Looking through crystals that contain titanium for the target electronic permittivity

Task: among 11 crystals that contain titanium, locate one whose electronic permittivity lies within 0.1 of 20.4. Each candidate gets its own PBE calculation in VASP 6.6.1. The minimum direct gaps of the candidates come from earlier calculations and are listed below.

| candidate | structure | minimum direct gap (eV) |
|---|---|---|
| HfTiO4 | Cmmm | 2.2 |
| Mg2TiGeO6 | R3 | 3.2 |
| TiCoSb | half-Heusler | 1.7 |
| TiO2 | P3_121 | 3.4 |
| MgTi2GeO6 | R3 | 2.1 |
| HfTiO4 | I4_1md | 2.4 |
| Ba3Zr2TiO9 | P-3m1 | 2.7 |
| BaSr2Ti3O9 | P-3m1 | 2.0 |
| LaTiSbO6 | P312 | 3.0 |
| SrCaTiSnO6 | I-4 | 2.8 |
| MgTi2PbO6 | I4mm | 2.7 |

Earlier results for crystals that contain titanium show that those with a larger minimum direct gap mostly have a lower electronic permittivity. This guides the choice of candidates.

1. HfTiO4 (Cmmm) goes first, with an electronic permittivity of 6.2.
2. Since the value is too low, we try TiCoSb, which has a smaller minimum direct gap (1.7 eV). Result: 20.4.

That settles it. This crystal is the one sought, found after two runs.